Determining the biaxial strain in the (001) plane needed for a given band gap of Ga3AlN4 (Pm)

In this example we ask at which biaxial strain in the (001) plane the band gap of Ga3AlN4 (Pm) reaches 3.74 eV, within 0.02 eV. We answer the question with calculations using HSE06@PBE in GPAW. Before these calculations were made, the structures were relaxed with PBEsol. Only the settings -1, 0, +1 and +2 % are available for the calculations.

The first run, at +2 %, gives 3.37 eV. With the first run at an end of the range and its result too low, the remaining candidates lie on one side. 0 % is run next and gives 3.74 eV. This lies within the tolerance, and we stop the search at this point.